The question is which of 12 crystals that contain tellurium has an effective hole mass of 1.15 mₑ, within 0.04 mₑ. I answer it by calculating the candidates one after another with PBE in CP2K.

Earlier calculations already provide the band gap of each candidate. I list these values here.

```
candidate    structure  band gap (eV)
Zn5Te2SeS2        Imm2          0.980
ZrSnTeS3          P2_1          1.204
ZnCd3Te2SeS       Pmm2          0.422
Zn6Te4SeS           P3          0.661
Sn2TeS3             C2          1.257
GePbTeS           Pmmn          0.306
Zr2TeS3             C2          1.184
Sc2Sb2Te5Se         Pm          0.817
MgCdTe2          P-4m2          1.333
Cd3TeSeS          Imm2          0.424
Mg2CdHgTe4          Cm          0.929
Zn6TeSe5          P3m1          0.352
```

I used a trend from earlier results for crystals that contain tellurium. Those with a larger band gap mostly also have a larger effective hole mass.

Starting with Zn6Te4SeS, I get 0.22 mₑ for the effective hole mass. The value is below the target. I therefore chose Zn5Te2SeS2, with its larger band gap of 0.980 eV, and got 0.25 mₑ. Since the result is too low, I moved to Sn2TeS3, whose band gap is larger at 1.257 eV. The result is 1.13 mₑ. This is the crystal I was looking for, so the search ends after three runs.